# Screening point defects in crystals that contain arsenic by change in volume per atom

Which of 11 point defects in crystals that contain arsenic has a change in volume per atom of 2.24 %, within 0.10 %? Candidates are calculated one at a time, using rVV10 in the unnamed plane-wave code.

The table lists the distance to the site's neighbours for each candidate. The values come from earlier calculations.

| candidate | crystal structure | defect | mean distance to neighbours (Å) |
|---|---|---|---|
| GeAs2Te4 | R-3m | 12.5% Bi | 3.146 |
| Sn2AsPCl2 | Pm | 12.5% S | 2.592 |
| Al4B4AsN7 | Pm | 3.57% C | 1.471 |
| SbAs3Te6 | P2_1/m | S-doped, cell of 40 atoms | 2.700 |
| SbAsSe3 | Pnma | Sn-doped, cell of 40 atoms | 2.987 |
| Sb2AsS2 | C2/m | I-doped, cell of 30 atoms | 2.996 |
| As2Te3 | P-1 | Bi-doped, cell of 50 atoms | 3.055 |
| BiSbAs2O8 | Pm | Si-doped, cell of 36 atoms | 1.650 |
| As2S3 | C2/m | 8.33% Sn | 2.689 |
| Ge2As2Te5 | P-3m1 | 25% Sb | 3.118 |
| AsS2 | P2_1 | 3.12% Te | 2.666 |

The choice is guided by earlier results for point defects in crystals that contain arsenic. There, a larger distance to the site's neighbours usually means a larger change in volume per atom.

Candidate one is GeAs2Te4 with 12.5% Bi. Result: 2.49 %. The result is too high. Next is Bi-doped As2Te3, with a smaller distance to the site's neighbours (3.055 Å). It gives 1.02 %. The result is too low. Next is Ge2As2Te5 with 25% Sb, with a larger distance to the site's neighbours (3.118 Å). It gives 2.26 %. This is the crystal sought. The search ends after three runs.